This entry searches 12 sheets that contain bromine for an ionisation energy of 5.3 eV, within 0.1 eV. Each candidate is calculated in turn with PBE+D3(BJ) in VASP 6.6.1. Earlier calculations give the band gap of each candidate. They are listed below.

```json
[
  {"candidate": "ScAgBr4", "form": "single layer", "band gap (eV)": 1.34},
  {"candidate": "LiInI2Br2", "form": "2 layers", "band gap (eV)": 1.57},
  {"candidate": "SbBr3", "form": "3 layers", "band gap (eV)": 2.36},
  {"candidate": "NbSeSBr2", "form": "single layer", "band gap (eV)": 1.47},
  {"candidate": "CuTeBr", "form": "single layer", "band gap (eV)": 0.79},
  {"candidate": "Sn2BrN", "form": "2 layers", "band gap (eV)": 0.38},
  {"candidate": "NiBr2", "form": "3 layers", "band gap (eV)": 0.65},
  {"candidate": "GaCuBr4", "form": "single layer", "band gap (eV)": 0.44},
  {"candidate": "Mg4I5Br3", "form": "single layer", "band gap (eV)": 3.71},
  {"candidate": "GaAgBr4", "form": "2 layers", "band gap (eV)": 1.26},
  {"candidate": "InBr3", "form": "2 layers", "band gap (eV)": 2.70},
  {"candidate": "ZrBrN", "form": "turned 180°, Br over N", "band gap (eV)": 1.56}
]
```

Within sheets that contain bromine, the ionisation energy is mostly higher where the band gap is larger. Earlier results show this trend. It guides which candidate comes next.

The first candidate is LiInI2Br2. Its ionisation energy comes out at 6.7 eV.

Too high. Sn2BrN is chosen next for its smaller band gap of 0.38 eV. The result is 5.3 eV.

That is close enough to 5.3 eV. This crystal is the one looked for.